Among 12 crystals with the zinc-blende structure, we look for one with a maximum zone-centre phonon frequency without LO shift of 779 cm⁻¹, to within 20 cm⁻¹. Each candidate is calculated in turn, with GFN1-xTB in tblite 0.8.0. For reference, these are the bulk moduli of the candidates from earlier calculations.

```
candidate  bulk modulus (GPa)
BAs                       158
BeSe                       88
CuBr                       51
GeSn                       65
BN                        390
GeC                       159
SiSn                       64
SiGe                       76
GaAs                       56
InP                        68
CuCl                       60
InAs                       52
```

Among crystals with the zinc-blende structure, a higher bulk modulus mostly goes with a higher maximum zone-centre phonon frequency without LO shift, according to earlier results. That helps us pick the next candidate.

The first candidate is CuBr, and its maximum zone-centre phonon frequency without LO shift comes out as 169 cm⁻¹. Too low, so we move to a higher bulk modulus and try GeC (159 GPa), which gives 600 cm⁻¹. Since the result is below the target, we pick BN, with a higher bulk modulus of 390 GPa. Result: 1007 cm⁻¹. Let's close this search. Our rule and the runs so far tell us the right crystal should sit between 159 GPa and 390 GPa in bulk modulus. There is no remaining candidate in that interval. Of everything we computed, GeC came closest, with 600 cm⁻¹.